TiRuO4 (P2_1/c): setting the lattice parameter a by changing the pressure

The target is a lattice parameter a of 4.8291 Å for TiRuO4 (P2_1/c), with a tolerance of 0.0030 Å. The pressure is varied, and each setting is calculated with PBEsol in VASP. Only the values 0, 2.5, 5 and 10 GPa can be sampled in the calculations.

We start at 0 GPa. The result is 4.8461 Å. The last value was too high. It is known that pressure usually shortens the lattice parameters. This points to 5 GPa as the next setting. The run gave 4.8145 Å. A straight line through the last two runs reaches the target at about 2.7 GPa. The nearest available setting is 2.5 GPa, which gives 4.8300 Å. The value is within the tolerance. No further runs are needed. The search took three runs.